Which of 12 crystals of space group Imm2 has a volume per atom of 30.70 Å³, within 0.60 Å³? To answer this, the volume per atom is calculated for one candidate at a time with SevenNet-0 in SevenNet. The mean atomic mass is already known for every candidate and is listed below.

| candidate | mean atomic mass (u) |
|---|---|
| Zn4Cd3O7 | 51 |
| YScAlN3 | 34 |
| Al5Sb2As3 | 60 |
| Al3As2N | 41 |
| Si2Ge3Pb | 80 |
| AlGaAuSb3 | 110 |
| In3As2N | 85 |
| ZrTiNbN3 | 46 |
| Ga3As2N | 62 |
| Al3SbAsP | 51 |
| WMoC2 | 76 |
| Al3As2P | 44 |

Guided by earlier results for crystals of space group Imm2, in which a higher mean atomic mass mostly came with a larger volume per atom, the search picks its candidates accordingly.

Calculation begins with YScAlN3, which gives 11.78 Å³.

This is too low, so a crystal with a higher mean atomic mass comes next: In3As2N, whose mean atomic mass is 85 u. It gives 24.66 Å³.

A linear estimate puts the target at a mean atomic mass of about 109 u. Of the remaining crystals, AlGaAuSb3 is nearest, at 110 u, and it yields 30.47 Å³.

In total three runs were needed to find the crystal that was looked for.